To find the share of Pt replaced by Au at which PtMo (Pmma) has a lattice parameter c of 4.9178 Å (within 0.0010 Å), calculations were run with PBEsol using VASP 6.6.1. Calculations exist at 0, 6.25, 12.5 and 25 %. Settings in between were not run.

The first run, at 25 %, gives 4.9341 Å. The search started at one end of the available settings. That first value is too high, so the remaining candidates all lie on one side, and 6.25 % comes next. Its result is 4.9184 Å. That lies close enough to the target of 4.9178 Å, so no further runs are needed.